Choice of biaxial strain in the (001) plane for a target density of SnO2 (P4_2/mnm)

Runs with rigid-ion Morse in LAMMPS 22 Jul 2025 determine at which biaxial strain in the (001) plane the density of SnO2 (P4_2/mnm) comes to 6.87 g/cm³, within 0.01 g/cm³. Calculations are available only at -1, 0, +1 and +2 %.

At 0 %, the first run yields 6.97 g/cm³.

The result so far is too high. The search continues on the side indicated by the fact that stretching a crystal usually lowers its density, with +1 % giving 6.87 g/cm³.

This lies within the tolerance, and the search is complete.